Which biaxial strain in the (0001) plane gives Si3Ge4Sn (R3m) a volume per atom of 23.75 Å³, within 0.03 Å³? We find out by calculation with GFN1-xTB in tblite. Only the settings -2.25, -1.5, -0.75 and 0 % are open to us.

At -2.25 %, the first run yields 23.54 Å³.

At this point the value is too low. A known fact helps here: stretching a crystal usually gives it more volume. It points the search toward -0.75 %. The value for -0.75 % is 23.99 Å³.

By a linear estimate, the target lies at about -1.55 %. The nearest setting available is -1.5 %, which yields 23.76 Å³.

The result is close enough to 23.75 Å³. The search is complete after three runs.